The task is to pick, from 10 crystals that contain zinc, one with a band gap of 2.30 eV, allowing 0.07 eV either way. The band gap of each candidate is calculated with G0W0@PBE in VASP, one at a time. Before these calculations, the structures had been relaxed with another method, r2SCAN.

The mean atomic mass is already known for every candidate and is listed in the table below.

| candidate | mean atomic mass (u) |
|---|---|
| Zn2BeSe2S (P3m1) | 55.0 |
| Zn3CdTe2Se2 (Pm) | 90.2 |
| MgZnO2 (P4/mmm) | 30.4 |
| ZnSe (zinc blende) | 72.2 |
| ZnS (zinc blende) | 48.7 |
| ZnTe (zinc blende) | 96.5 |
| ZnGeO3 (R-3) | 37.2 |
| ZnSe (wurtzite) | 72.2 |
| V2Zn2O7 (C2/m) | 31.3 |
| ZnAl2SnN4 (Pm) | 36.8 |

Our choice was guided by earlier results for crystals that contain zinc, which show that those with a higher mean atomic mass mostly have a smaller band gap. The first candidate is ZnTe, and its band gap comes out as 2.14 eV. That is too low. The next candidate should have a lower mean atomic mass, so we choose Zn3CdTe2Se2, with 90.2 u, and obtain 1.27 eV. With Zn3CdTe2Se2, the value went the wrong way, contrary to what the rule of thumb suggests. Evidently the mean atomic mass alone does not decide the outcome. We carry on. We need to bring the value up, so the next crystal should have a lower mean atomic mass. We pick Zn2BeSe2S (55.0 u) and get 3.03 eV. That lies above the target, so we move to ZnSe (zinc blende), which has a higher mean atomic mass of 72.2 u. The calculation gives 2.33 eV. With this result the crystal meets the requirement, and the search stops.